Using VASP 6.6.1 with r2SCAN, we calculate the longitudinal speed of sound of 13 crystals of four elements, one at a time, until one reaches 4.90 km/s within 0.20 km/s. Each candidate's mean atomic mass is already available, as shown below.

\begin{tabular}{lr}
\hline
candidate & mean atomic mass (u) \\
\hline
Ba2YNbO6 (Fm-3m) & 55.2 \\
GaBiSO6 (P312) & 45.2 \\
Al3SbAsP (Cm) & 51.4 \\
GaInAsP (Pmm2) & 72.6 \\
In3AuSb2Te2 (P-4m2) & 130.0 \\
Ag6AsPSe8 (Pm) & 86.6 \\
AlSiCN (P3m1) & 20.3 \\
Cd2HgTeS2 (P3m1) & 102.9 \\
Sr6BiPN2 (Fm-3m) & 79.4 \\
CaTaNO2 (P4/mmm) & 53.4 \\
Ca6SiSnN2 (Fm-3m) & 41.5 \\
AlGaAsP (I2\_12\_12\_1) & 50.7 \\
Al2GaInSb4 (P-4m2) & 90.7 \\
\hline
\end{tabular}

Earlier results for crystals of four elements show that those with a higher mean atomic mass mostly have a lower longitudinal speed of sound, which guides our choice among them.

Our first calculation, for AlGaAsP, yields 6.14 km/s. To bring the value down, the search moves to a higher mean atomic mass and takes GaInAsP (72.6 u), which gives 4.99 km/s. The search ends here, since this crystal is the one that matches 4.90 km/s.